Runs with TPSS in VASP determine at which biaxial strain in its plane the minimum direct gap of WMoS4 (single layer) equals 1.730 eV, within 0.010 eV. A relaxation with PBE precedes these calculations and supplies the crystal structures. The search is limited to the settings -1.5, -0.75, 0, +0.75 and +1.5 %.

At +0.75 %, the first calculation yields 1.647 eV.

To find the direction after a result below the target, we run at 0 % and obtain 1.726 eV. The result matches the target of 1.730 eV within the tolerance, and the search stops after two runs.